Finding the pressure at which BaZrAl2O6 (P2_1/c) reaches a target lattice parameter c

The task is to find the pressure at which BaZrAl2O6 (P2_1/c) has a lattice parameter c of 10.548 Å, to within 0.008 Å. Calculations with PET-OMat-S, performed in UPET, provide the answer. Calculations can be carried out only at the following settings: 0, 2.5, 5 and 10 GPa.

Starting at 10 GPa, the value comes out as 10.471 Å. It is known that pressure usually shortens the lattice parameters. With the present value too low, the search therefore continues with 5 GPa, and the result is 10.550 Å. Since this is within the tolerance, the search is complete.